Screening crystals of space group P-1 by volume per atom

This search looks for a crystal among 9 crystals of space group P-1 whose volume per atom comes to 31.2 Å³, to within 0.6 Å³. Each is calculated in turn with r2SCAN in GPAW.

Mean atomic mass, already available, per candidate:

```
candidate   mean atomic mass (u)
Zn2PHSe5                      62
ZrTiSi4                       42
NaAs3H2O9                     26
AlCu                          45
HfSiGePbO8                    51
SiGe2SnO8                     35
RbIn2AgBr8                    89
Zn2PHO5                       27
NaSb3H2O9                     36
```

Among crystals of space group P-1, earlier results link a higher mean atomic mass to a larger volume per atom in most cases. The search uses this to pick the next candidate. Run 1, Zn2PHO5: 10.8 Å³. This lies below the target. A crystal with a higher mean atomic mass is tried next: RbIn2AgBr8, at 89 u. The result is 31.6 Å³. That matches the target of 31.2 Å³, so this crystal is the answer. Search closed after two runs.